**Which of the crystals of space group Cmmm that contain tungsten has the wanted shear modulus**

Using LAMMPS with EAM, we calculate the shear modulus of 11 crystals of space group Cmmm that contain tungsten one at a time, until one reaches 54.73 GPa within 2.00 GPa.

For reference, we list the volume per atom of each candidate. These values come from earlier calculations.

```
candidate  volume per atom (Å³)
Ti3TaW4                    16.8
CoW7                       15.6
TaW3                       16.3
TaW7                       16.1
ZrTiW12                    16.3
WMo                        15.8
TaW5                       16.1
ZrW                        18.5
TaWMo4                     16.0
TaW                        16.8
TaW4Mo3                    16.0
```

Earlier results for crystals of space group Cmmm that contain tungsten show that those with a larger volume per atom mostly have a lower shear modulus. We use this to guide the choice of candidates. We start the search with TaWMo4 and obtain 117.05 GPa. The result is above the target. We therefore choose a candidate with a larger volume per atom, namely Ti3TaW4 at 16.8 Å³, and obtain 82.71 GPa. That lies above the target, so we look for a larger volume per atom. The choice is ZrW, whose volume per atom is 18.5 Å³, and the result is 53.90 GPa. With this, the target of 54.73 GPa is met, and the search among the crystals ends.